## Finding the pressure that gives Ga2TeS2 (I4_1md) its desired minimum direct gap

Calculations with HSE06@PBE, performed in GPAW, are used to locate the pressure at which Ga2TeS2 (I4_1md) has a minimum direct gap of 2.94 eV, within 0.01 eV. Before these calculations, the structures were relaxed with a different method, PBEsol. Within this study, a crystal can be computed at 0, 1, 2 and 4 GPa only.

Starting at 0 GPa gives a value of 2.99 eV.

With the extreme setting of the first run giving too high a result, every remaining candidate lay on a single side of it. Of these, 1 GPa was tried next, and the calculation returned 2.95 eV. This meets the target within the tolerance, and two runs were needed in all.